### Selecting among crystals that contain cobalt by their maximum zone-centre phonon frequency without LO shift

Which of 14 crystals that contain cobalt has a maximum zone-centre phonon frequency without LO shift of 628.05 cm⁻¹, within 10.00 cm⁻¹? The maximum zone-centre phonon frequency without LO shift was calculated for one candidate at a time with SevenNet-l3i5 in SevenNet. For each candidate, the mean nearest-neighbour distance has already been calculated. These values are collected below.

<table>
<tr><th>candidate</th><th>structure</th><th>mean nearest-neighbour distance (Å)</th></tr>
<tr><td>Co5Ir</td><td>Amm2</td><td>2.474</td></tr>
<tr><td>CoIr2Si6</td><td>P-3m1</td><td>2.362</td></tr>
<tr><td>Al8Co3Ni5</td><td>Pmmm</td><td>2.479</td></tr>
<tr><td>TiAlCo8Mo2</td><td>P3m1</td><td>2.435</td></tr>
<tr><td>AlCoAgPt</td><td>P4mm</td><td>2.569</td></tr>
<tr><td>CoNi2RuB4</td><td>Pm</td><td>1.966</td></tr>
<tr><td>AlCo2Mo</td><td>P4/mmm</td><td>2.532</td></tr>
<tr><td>CrCoNi2B4</td><td>Pm</td><td>1.949</td></tr>
<tr><td>CoNiB</td><td>Ima2</td><td>2.119</td></tr>
<tr><td>CoPtIr2Si4</td><td>Pm</td><td>2.367</td></tr>
<tr><td>AlCo2</td><td>P-3m1</td><td>2.448</td></tr>
<tr><td>LaCo2C2</td><td>I4/mmm</td><td>2.156</td></tr>
<tr><td>Co2NiMoSi8</td><td>R3m</td><td>2.323</td></tr>
<tr><td>CoNiPt2</td><td>P2/m</td><td>2.630</td></tr>
</table>

For crystals that contain cobalt, earlier results indicate that the maximum zone-centre phonon frequency without LO shift is mostly lower where the mean nearest-neighbour distance is larger. The choice of candidates follows this tendency.

The search begins with AlCo2, which gives 335.90 cm⁻¹. The next candidate is CoNi2RuB4, selected for its smaller mean nearest-neighbour distance of 1.966 Å, since the previous value was too low. Its result is 624.23 cm⁻¹. Since the value is within the tolerance, this crystal is identified as the one sought, and no further candidates need to be examined.